# A crystal with a chosen effective hole mass from among crystals of space group I-42m

Using GPAW 26.7.0 with PBEsol, we calculate the effective hole mass of 8 crystals of space group I-42m, one at a time, until one reaches 0.12 mₑ within 0.03 mₑ.

We start from the minimum direct gap of the candidates, as found in earlier calculations.

| candidate | minimum direct gap (eV) |
|---|---|
| SrHfAl2O6 | 3.17 |
| AlCd2AuTe4 | 0.43 |
| LiGa2AgS4 | 1.47 |
| NaAlCd2Te4 | 1.17 |
| AlCd2CuTe4 | 0.82 |
| Ga3AlAs4 | 0.75 |
| Na2CdSnS4 | 2.04 |
| Al4GeSb2Se | 0.68 |

Earlier results for crystals of space group I-42m show that those with a larger minimum direct gap mostly have a larger effective hole mass, which guides our choice among them.

1. Our first calculation, for LiGa2AgS4, yields 0.83 mₑ.
2. The result is above the target. Next is Al4GeSb2Se, with a smaller minimum direct gap of 0.68 eV, giving 0.20 mₑ.
3. A straight line through the last two results puts the target at a minimum direct gap of about 0.58 eV. The closest remaining candidate is AlCd2AuTe4 (0.43 eV), which gives 0.13 mₑ.

With this result the crystal meets the target of 0.12 mₑ, and we stop after three runs.